Let's find which of 8 crystals of space group R3m reaches a minimum optical phonon frequency of 28.6 cm⁻¹, within 1.0 cm⁻¹. The minimum optical phonon frequency of each candidate comes from PET-MAD-S 1.6 in UPET, one at a time.

Each candidate's volume per atom is already known from earlier calculations, and the table shows them.

```
candidate,volume per atom (Å³)
ScAl2InN4,10.1
GaIn4Sb2As3,29.9
MgGeSeS,20.6
BePbAs2,23.8
MgCdSe2,27.5
SiSnPb3,35.7
MgHgSe2,28.0
MgZnSe2,24.5
```

The choice is guided by earlier results for crystals of space group R3m, in which a larger volume per atom mostly came with a lower minimum optical phonon frequency. So we try MgZnSe2 first, and the minimum optical phonon frequency is 56.2 cm⁻¹. We're over the target, so the next candidate should have a larger volume per atom. GaIn4Sb2As3 has 29.9 Å³, and it comes out at 28.4 cm⁻¹. This result falls within the tolerance, which makes this crystal the one being looked for.